# Looking through films that contain zinc for a given ionisation energy

I am looking for a crystal among 10 films that contain zinc whose ionisation energy is 6.209 eV, within 0.080 eV. Each candidate is calculated in turn with HSE06@PBE in GPAW. The crystal structures had been relaxed with PBEsol before these calculations. For each candidate, the table below lists the band gap from earlier calculations.

```
candidate             crystal structure                    film  band gap (eV)
MgZn2O3(010)                       Imm2                   4.8 Å           3.61
SrZnCdAs2(11-20)                   P3m1                   4.3 Å           1.67
ZnTl2GeSe4(100)                   I-42m                  11.9 Å           1.10
MgZn2Te3(11-20)                    P3m1                   4.4 Å           3.33
Zn5Si5Se2C5S3(11-20)                  –  8 Å, Se at the surface           1.70
MgZnO2(11-20)                      R-3m                   9.0 Å           2.88
MgZnTe2(11-20)                      R3m                   4.4 Å           3.39
Zn2Cd2S3O(11-20)                      –   8 Å, O at the surface           2.96
Zn2CdHgS4(11-20)                   P3m1                   5.9 Å           3.02
Zn3Hg2F10(001)                        –  8 Å, Hg at the surface           4.66
```

Earlier results for films that contain zinc show that those with a larger band gap mostly have a higher ionisation energy. This guides the choice of the next candidate. I start with MgZn2O3(010), which gives 7.362 eV. The result is above the target. I turn to a crystal with a smaller band gap, Zn2Cd2S3O(11-20) (2.96 eV), which gives 6.760 eV. Since the value is too high, a smaller band gap is needed. MgZnO2(11-20) has 2.88 eV and gives 6.214 eV. The search is complete after three runs, since this crystal is the one that was looked for.